**Finding the pressure that gives YAlInN3 (Imm2) a desired lattice parameter b**

Calculations with r2SCAN in GPAW 26.7.0 are used to determine the pressure at which YAlInN3 (Imm2) reaches a lattice parameter b of 4.6173 Å, allowing a deviation of 0.0070 Å. Calculations are available only at 0, 4, 8 and 16 GPa, so the answer can be given only in terms of these settings.

The search begins at 0 GPa, where the calculation yields 4.6898 Å. It is established that pressure usually shortens the lattice parameters. As the value found up to this point is too high, the search continued at 8 GPa, where the calculation gave 4.6155 Å. This lies within the tolerance of the target, and the search therefore ends here. If one interpolates between the runs, exactly 4.6173 Å is expected at about 7.81 GPa.